The question here is which pressure gives TaNbC2 (P-6m2) a maximum zone-centre phonon frequency without LO shift of 669.5 cm⁻¹, within 3.0 cm⁻¹, and we settled it with PET-OMAD-S calculations in UPET. The available runs are restricted to 0, 5, 10 and 20 GPa, and intermediate settings were not computed.

The search began at 10 GPa, where the value is 686.7 cm⁻¹. The value is above the target, but a single run gives no direction, so we tried 5 GPa next and obtained 671.5 cm⁻¹. This lies within the tolerance around the target of 669.5 cm⁻¹, so the search ends after two runs.